**Search among crystals of space group Cmmm for a target density**

Sought is the crystal among 11 crystals of space group Cmmm with a density of 4.759 g/cm³, within 0.200 g/cm³. The density is calculated one candidate at a time with PET-OMat-S in UPET. The mean atomic mass, already known for each candidate, is listed below.

```
candidate    mean atomic mass (u)
BiSbO4                      65.79
NbMo                        94.43
Co2NiMo3                    77.40
Mn3Co2IrGe6                 75.89
Co2PtRh                    103.96
ZrTi2VSi4                   43.78
HfTi2N                      72.06
YScAlN3                     33.81
Fe2CoSn3                    87.79
HfCrN                       81.50
Nb3WO8                      49.21
```

Earlier results for crystals of space group Cmmm show that those with a higher mean atomic mass mostly have a higher density. This is used to guide the choice of candidates.

A density of 9.265 g/cm³ is obtained for NbMo, the first candidate.

Since the value is too high, BiSbO4 is calculated next for its lower mean atomic mass of 65.79 u. The result is 7.411 g/cm³.

Too high. A lower mean atomic mass is chosen next, that of ZrTi2VSi4 (43.78 u), which yields 4.783 g/cm³.

The search among the crystals ends here, since this one fulfils the condition.